Worked exercise: from a list of 12 crystals that contain molybdenum, identify one with a formation energy of −0.654 eV/atom, give or take 0.060 eV/atom. The calculations use r2SCAN in VASP and are done one by one. Earlier calculations have provided the mean nearest-neighbour distance for every candidate. These are collected in the following table.

| candidate | structure | mean nearest-neighbour distance (Å) |
|---|---|---|
| TaNbMo4P6 | Cm | 2.468 |
| ZrTi2MoSi4 | C2/m | 2.517 |
| Zr4MoN5 | Immm | 2.251 |
| WMoGe2 | P2_1 | 2.490 |
| AlMo | Cmme | 2.665 |
| Mo3P2 | P4/mbm | 2.483 |
| CaMoSnO6 | P312 | 1.994 |
| TaMoC2 | P-6m2 | 2.215 |
| TaMoC2 | Imm2 | 2.197 |
| Zr2HfMoN4 | Cm | 2.241 |
| GaMo3 | Pm-3n | 2.545 |
| Pt2MoSi3 | Pmc2_1 | 2.436 |

Among crystals that contain molybdenum, a larger mean nearest-neighbour distance has mostly gone with a higher formation energy in earlier results, and this guides which candidate to try.

For the first candidate, Zr4MoN5, we obtain a formation energy of −1.638 eV/atom. To bring the value up, we move to ZrTi2MoSi4, whose mean nearest-neighbour distance of 2.517 Å is larger. Its result is −0.548 eV/atom. A linear estimate from the last two results points to a mean nearest-neighbour distance of roughly 2.491 Å. Among those not yet tried, WMoGe2 lies nearest with 2.490 Å, and we obtain 0.036 eV/atom. Contrary to the rule of thumb, WMoGe2 takes us further from the target. Clearly the mean nearest-neighbour distance does not settle the matter alone, and we continue. To bring the value down, we move to Pt2MoSi3, whose mean nearest-neighbour distance of 2.436 Å is smaller. Its result is −0.647 eV/atom. This is the crystal that meets the target of −0.654 eV/atom, and we stop after four runs.